The question is which of 15 crystals that contain selenium has a minimum direct gap of 1.686 eV, within 0.050 eV. The minimum direct gap is calculated with HSE06 in PySCF 2.15.1, for one candidate at a time. The crystal structures had been relaxed with rev-vdW-DF2 before these calculations. The candidates and their known values of mean atomic mass are shown below.

```
candidate    structure  mean atomic mass (u)
Ge3SnTeSe3          Pm                    88
SnPb2TeSe2        P3m1                   136
PbSe              Cmcm                   143
Ge2SeS          Pmn2_1                    64
SnPbSeS             Pm                   109
GeSnSeS         Pmc2_1                    76
Ge4Se3S             Pm                    70
GeSnSeS             Pm                    76
SnSe              Pnma                    99
GeSe            P6_3mc                    76
WMoTe2SeS         P3m1                   108
Zn2GeSe3          P3m1                    73
Ge2Sn2TeSe3         Pm                    93
GeSnSe2         Pmn2_1                    87
Ge3SnSe4            Pm                    82
```

Earlier results for crystals that contain selenium show that those with a higher mean atomic mass mostly have a smaller minimum direct gap. This guides the choice.

The first candidate is PbSe. Its minimum direct gap comes out as 1.271 eV. This is too low. So the next candidate should have a lower mean atomic mass. It is SnPbSeS, with a mean atomic mass of 109 u. It gives 1.341 eV. Since this is too low, Ge3SnTeSe3 is chosen next. Its mean atomic mass, 88 u, is lower. It gives 1.097 eV. The result for Ge3SnTeSe3 moved away from the target. This goes against the rule of thumb. So the mean atomic mass is not all that counts. The search goes on. With the value too low, a lower mean atomic mass is sought, and Ge2SeS (64 u) is selected. It returns 1.683 eV. The value is close enough to 1.686 eV. This crystal is therefore the answer.